This search looks among 8 crystals that contain iodine for an effective electron mass of 0.21 mₑ within 0.01 mₑ. Candidates are taken one by one, and each is calculated with r2SCAN+D4 in VASP.

The minimum direct gap of each candidate is known from earlier calculations and is listed in the table below.

| candidate | minimum direct gap (eV) |
|---|---|
| Cu2ICl (P4mm) | 1.4 |
| RbCaIBr2 (Pmma) | 4.2 |
| Ag2ICl (P4mm) | 1.9 |
| Zn2IN (P3m1) | 0.6 |
| BiI (C2/m) | 1.0 |
| BiSI (Pnma) | 2.1 |
| BiTeI (P6_3mc) | 1.6 |
| K2IBr (P4/mmm) | 4.2 |

Earlier results for crystals that contain iodine show that those with a larger minimum direct gap mostly have a larger effective electron mass, and we use this to guide the choice.

Zn2IN is the first candidate. Its result is 0.11 mₑ. The value is too low. BiSI, whose minimum direct gap is larger at 2.1 eV, comes next and gives 0.36 mₑ. The result is too high. Going to a smaller minimum direct gap leads us to BiI (minimum direct gap 1.0 eV), with a result of 0.21 mₑ. BiI meets the target with 0.21 mₑ, after three runs.